# Target volume per atom of SiC (Imm2): scan over strain along [010] under uniaxial stress

The question was at which strain along [010] under uniaxial stress the volume per atom of SiC (Imm2) would come to 11.43 Å³, with a tolerance of 0.01 Å³. Calculations with SevenNet-l3i5 in SevenNet 0.13.0 were used to answer it. Runs were limited to -1.5, -0.75, 0, +0.75 and +1.5 %, and the answer was sought among these settings only.

The first run, at 0 %, gave 11.48 Å³. So far the value had been too high. It is established that stretching a crystal usually gives it more volume, so −1.5 % was chosen for the next run, and it gave 11.40 Å³. Drawing a straight line through the last two results gave about −0.94 % for the target. The run at −0.75 %, the nearest possible setting, gave 11.44 Å³. With this result inside the tolerance, the search was complete after three runs.